Task: find the share of Cd replaced by Hg at which the lattice parameter a of ZnCd4Te5 (Cm) reaches 4.521 Å within 0.001 Å, using PET-OMAD-S calculations in UPET. The search is restricted to the settings 0, 25, 62.5, 87.5 and 100 %.

Start at 62.5 %, which gives 4.533 Å. Too high, so a probe at 100 % follows and gives 4.542 Å. Reversing direction, the run at 25 % gives 4.525 Å. Drawing a straight line through the last two results gives roughly 7 %. The closest setting, 0 %, yields 4.521 Å. This lies within the tolerance. Done after four runs.